Question: which of the 10 crystals that contain indium has a minimum direct gap of 1.7 eV, within 0.1 eV? The minimum direct gap is calculated with PBE+D4 in VASP 6.6.1, one candidate at a time. Structural relaxation was done separately, with PBE.

The table gives the known mean atomic mass of each candidate.

```json
[
  {"candidate": "AlGaIn2O6", "structure": "R3", "mean atomic mass (u)": 42.2},
  {"candidate": "InP", "structure": "zinc blende", "mean atomic mass (u)": 72.9},
  {"candidate": "AlGaIn2N4", "structure": "Cm", "mean atomic mass (u)": 47.8},
  {"candidate": "In2Se3", "structure": "Imm2", "mean atomic mass (u)": 93.3},
  {"candidate": "AlGaIn2O6", "structure": "P-6m2", "mean atomic mass (u)": 42.2},
  {"candidate": "Ga2InP3", "structure": "P3m1", "mean atomic mass (u)": 57.9},
  {"candidate": "GaInO3", "structure": "Cm", "mean atomic mass (u)": 46.5},
  {"candidate": "Al2InN3", "structure": "Cmc2_1", "mean atomic mass (u)": 35.1},
  {"candidate": "InHO2", "structure": "Pmn2_1", "mean atomic mass (u)": 37.0},
  {"candidate": "GaInTeS", "structure": "Pm", "mean atomic mass (u)": 86.1}
]
```

The choice is guided by earlier results for crystals that contain indium, in which those with a higher mean atomic mass mostly have a smaller minimum direct gap.

First, AlGaIn2N4. Result: 0.7 eV.

Since the last result is too low, the next candidate has a lower mean atomic mass: Al2InN3, at 35.1 u, giving 2.2 eV.

The last two results, joined by a straight line, place the target near a mean atomic mass of 39.3 u. InHO2, with 37.0 u, comes nearest and gives 1.7 eV.

The target is 1.7 eV, and this crystal meets it. Total: three runs.